## Screening crystals that contain germanium for a given minimum direct gap

Which of 11 crystals that contain germanium has a minimum direct gap of 1.65 eV, within 0.20 eV? Candidates are calculated one at a time with HSE06@PBE in GPAW. All structures used here had previously been relaxed with PBE. Each candidate is listed below with its known mean atomic mass.

```
candidate         mean atomic mass (u)
SiGeO4 (Cc)                         27
SiGe (Pmma)                         50
SiGe4SnN8 (C2/m)                    39
ZrGeSn2O8 (I-4)                     44
SiGeO4 (F-43m)                      27
Ge4SnTe4S (Cm)                      95
BaGeO3 (R32)                        52
HfSiGeN4 (Cm)                       48
MgZnSiGeO6 (R3)                     29
ZrSiGeS6 (P2)                       43
Ga2Ge2O7 (C2/c)                     36
```

Among crystals that contain germanium, a higher mean atomic mass has mostly gone together with a smaller minimum direct gap in earlier results, and the choice was made accordingly.

The search begins with Ga2Ge2O7, which gives 4.29 eV. The value exceeds the target. Next is BaGeO3, whose mean atomic mass is higher, at 52 u. The result is 2.41 eV. Since the value is too high, the next candidate should have a higher mean atomic mass. Ge4SnTe4S (95 u) is chosen and gives 0.59 eV. Based on the results and the rule used to guide the search, the crystal sought should have a mean atomic mass between 52 u and 95 u. None of the remaining candidates falls within these limits, so the search was stopped. The nearest value came from BaGeO3 (2.41 eV).